**Finding the biaxial strain in the (0001) plane at which LiAlO2 (R-3m) reaches a target density**

We look for the biaxial strain in the (0001) plane at which LiAlO2 (R-3m) has a density of 3.451 g/cm³. A difference of 0.006 g/cm³ is allowed. The runs use PBEsol in VASP 6.6.1. We can only run the calculation at -1, -0.5, 0, +0.5 and +1 %. No other settings are available.

We start at 0 %. The result is 3.401 g/cm³. The last run gives a value that is too low. The next setting follows from the fact that stretching a crystal usually lowers its density. It is -1 %, and it gives 3.462 g/cm³.

The runs at -1 % and 0 % bracket the target. The next run is at -0.5 %, in between. The result is 3.431 g/cm³. We end with the pair -1 % and -0.5 %. They are neighbours, and their results lie on either side of 3.451 g/cm³. Neither is within the tolerance. The closer one is -1 %, at 3.462 g/cm³. Along a straight line between the two results, the target would be reached at about -0.82 %.